Among 11 crystals that contain cadmium, we look for one whose band gap is 0.426 eV, give or take 0.100 eV, using LAK in VASP to calculate one candidate after another. Before these calculations, the crystal structures were relaxed with r2SCAN.

The mean atomic mass of every candidate is already known and listed below.

| candidate | structure | mean atomic mass (u) |
|---|---|---|
| Cd4Te2SeS | Pm | 102.0 |
| KCdI3 | cubic perovskite | 106.4 |
| Cd2Sn2TeSe2S | Pmm2 | 97.5 |
| Cd4HgTe5 | I-4 | 128.8 |
| Cd3TeSe2 | P2/m | 103.8 |
| Nb2Cd3Sb2P2 | Cmm2 | 92.1 |
| CdPt3 | Cu3Au type | 174.4 |
| Hf4ZnCdO10 | Amm2 | 65.7 |
| Cd2GeSnAs4 | I-4 | 89.5 |
| Zn2CdSe3 | Cmc2_1 | 80.0 |
| MgAl4CdS8 | F-43m | 35.8 |

Earlier results for crystals that contain cadmium show that those with a higher mean atomic mass mostly have a smaller band gap. This guides the choice of the next candidate.

Calculated first, Cd3TeSe2 yields a band gap of 0.000 eV.

That is too low, so the next candidate should have a lower mean atomic mass: Cd2GeSnAs4, at 89.5 u. It gives 0.375 eV.

That matches the target of 0.426 eV within the tolerance, so the search ends with this crystal.